**Search of films with (100) faces for a target ionisation energy**

Objective: identify which of 13 films with (100) faces has an ionisation energy of 5.1 eV, within 0.1 eV. The ionisation energy is calculated with PBEsol in VASP 6.6.1, one candidate at a time.

For each candidate, mean nearest-neighbour distance is already available from earlier calculations:

```
candidate         crystal structure    film  mean nearest-neighbour distance (Å)
ZrSeO(100)                   P4/nmm   3.6 Å                                2.310
GeSnO4(100)                  Pmn2_1   9.2 Å                                1.893
In2SeS(100)                  Pmn2_1   8.1 Å                                2.596
Si2CN4(100)                    Aea2   5.5 Å                                1.465
YScInN3(100)                   C2/m  14.7 Å                                2.198
Zn2CdSeS2(100)                 Imm2   5.9 Å                                2.347
ZrO2(100)                    Pca2_1  10.5 Å                                2.029
CuBiSeO(100)                 P4/nmm   3.9 Å                                2.223
Cd3TeSeS(100)                  Imm2   4.4 Å                                2.543
LiNiO2(100)                    C2/m   4.7 Å                                1.831
Ca4Bi2O(100)                 I4/mmm   4.7 Å                                2.638
GaAl3N4(100)                 Pmn2_1   4.7 Å                                1.833
Cd2Hg3Te4Se(100)               Imm2   9.1 Å                                2.709
```

The choice of candidate follows a trend seen in earlier results for films with (100) faces. There, a larger mean nearest-neighbour distance mostly comes with a lower ionisation energy.

Starting with Si2CN4(100), the calculated ionisation energy is 6.5 eV.

The last value is too high. Moving to a larger mean nearest-neighbour distance, the next candidate is GeSnO4(100), with 1.893 Å. It gives 6.7 eV.

Contrary to expectation, the result for GeSnO4(100) moved away from the target. This shows that the mean nearest-neighbour distance does not account for everything. The search continues from here. Since the value exceeds the target, Zn2CdSeS2(100) is chosen next for its larger mean nearest-neighbour distance of 2.347 Å. Result: 5.8 eV.

From a straight line through the two latest results, the target corresponds to a mean nearest-neighbour distance of about 2.700 Å. The next candidate is Cd2Hg3Te4Se(100), at 2.709 Å, with a result of 5.1 eV.

This crystal is the one sought. The search is complete.